The biaxial strain in the (001) plane at which SiC (rock salt) attains a maximum zone-centre phonon frequency without LO shift of 469 cm⁻¹, within 6 cm⁻¹, is sought through calculations with PET-OMat-S in UPET 0.3.1. Values exist only at 0, +1, +2 and +3 %, with no intermediate settings.

Initially, at 0 %, the value is 417 cm⁻¹. A value below the target at the outermost setting leaves settings on one side only. The next, +2 %, yields 509 cm⁻¹.

A linear estimate places the target at about +1.1 %. The run at the nearest setting, +1 %, yields 469 cm⁻¹. This meets the target within the tolerance and concludes the search.

All runs are summarized below in the order in which they were carried out.

```
strain (%)  max. phonon at Γ, no LO shift (cm⁻¹)
0                                            417
2                                            509
1                                            469
```